At which pressure does the band gap of Li2S (antifluorite) reach 4.256 eV, within 0.005 eV? To answer this I ran calculations with HSE06 in VASP. The structures were not relaxed in these calculations but had been relaxed with PBEsol before. Only the settings 0, 1.5, 3 and 6 GPa can be run, and no values in between.

The starting point was 1.5 GPa, where the result was 4.330 eV. Since the value was too high and the direction was not yet known, I made a second run at 0 GPa, obtaining 4.354 eV. A linear estimate from the last two runs places the target at about 6.1 GPa. I ran the nearest available setting, 6 GPa, and obtained 4.254 eV. With this result the target is met within the tolerance, after three runs.